Matching a target minimum direct gap within a set of crystals that contain sodium

Which of 10 crystals that contain sodium has a minimum direct gap of 0.92 eV, within 0.10 eV? The minimum direct gap is calculated with PBEsol+D3(BJ) in GPAW for one candidate at a time. Before these calculations, all structures had been relaxed with PBEsol.

The table lists the mean atomic mass of each candidate, known beforehand.

```
candidate	structure	mean atomic mass (u)
NaLiCu2Se2	Immm	52.49
NaLaMg4P4	P2/m	38.30
NaNO2	Imm2	17.25
NaLiH4N2	Fdd2	7.75
NaLiS2	P6_3/mmc	23.51
NaLaMg4Bi4	P2/m	109.50
Na6AsPSe4S4	P1	43.00
Na2HF	P4/mmm	16.50
NaGaO2	P6_3/mmc	31.18
NaN3	C2/m	16.25
```

Guide for the choice: in earlier results on crystals that contain sodium, those with a higher mean atomic mass mostly had a smaller minimum direct gap. First candidate: NaLaMg4Bi4. Its minimum direct gap is 0.49 eV. Below target. NaLiCu2Se2, whose mean atomic mass is lower at 52.49 u, gives 0.80 eV. Linear estimate: target at mean atomic mass ≈ 30.42 u. The closest remaining candidate, NaGaO2 at 31.18 u, gives 1.51 eV. From a straight line through the last two points, the target corresponds to a mean atomic mass of about 48.89 u. Na6AsPSe4S4, at 43.00 u, comes nearest among those left and yields 0.97 eV. With a target of 0.92 eV, this crystal meets the criterion, and no further crystals are needed.